## Screening crystals of three elements for a target band gap

The question here is which of 11 crystals of three elements has a band gap of 6.95 eV, to within 0.20 eV. I calculated the band gap of the candidates one after another with r2SCAN0, using VASP. I took the crystal structures from earlier relaxations performed with PBEsol.

I list below the mean atomic mass of each candidate, which is known in advance.

```
candidate,mean atomic mass (u)
MgZnO2 (Cmmm),30
BaGeO3 (P2_12_12_1),52
KB3H3 (Fm-3m),11
AlBP2 (P-4m2),25
Mg2AsI (P3m1),63
SrZrO3 (cubic perovskite),45
Zn3CdS4 (P-43m),55
ScInO3 (P6_3/mmc),42
KAuO2 (Cmcm),67
MgPbS2 (R-3m),74
LiAlO2 (Pna2_1),16
```

The choice of candidates was guided by earlier results for crystals of three elements, in which a higher mean atomic mass was mostly accompanied by a smaller band gap.

1. I began with MgZnO2 and found a band gap of 4.78 eV.
2. Since the result is below the target, the next candidate was KB3H3, with a lower mean atomic mass of 11 u. This gave 6.94 eV.

This matches the target of 6.95 eV within the tolerance, so the search ended here after two runs.